**Selecting among crystals of space group P3m1 that contain tellurium by minimum direct gap**

This section looks for one among 12 crystals of space group P3m1 that contain tellurium with a minimum direct gap of 1.763 eV, within 0.050 eV. Candidates are calculated one at a time with r2SCAN+D3(BJ) in GPAW 26.7.0. All structures had first been relaxed with PBE.

The candidates and their known values of mean atomic mass are shown below.

| candidate | mean atomic mass (u) |
|---|---|
| MgZnCdTe3 | 97 |
| ZnBeTeSe | 70 |
| HgZnTe2 | 130 |
| Cd4TeSe3 | 102 |
| Zn3HgTe4 | 113 |
| Mg2Cd2TeS3 | 62 |
| Zn2TeSe | 84 |
| Zn3CdTe4 | 102 |
| MgZn2CdTe4 | 97 |
| Zn3PbTe4 | 114 |
| Cd2HgTe3 | 135 |
| MgZn3Te4 | 91 |

Earlier work on crystals of space group P3m1 that contain tellurium gives a rule. A higher mean atomic mass mostly means a smaller minimum direct gap. The search follows this rule. The search starts with Zn3PbTe4. It gives 1.516 eV. The value is too low. So the search moves to a lower mean atomic mass. The next candidate is Cd4TeSe3 (102 u), which gives 0.506 eV. Against the rule of thumb, Cd4TeSe3 moved the result away from the target. So the mean atomic mass is only a rough guide. The search goes on. To bring the value up, we pick ZnBeTeSe, whose mean atomic mass of 70 u is lower. This yields 1.799 eV. This crystal is the one sought. The search took three runs.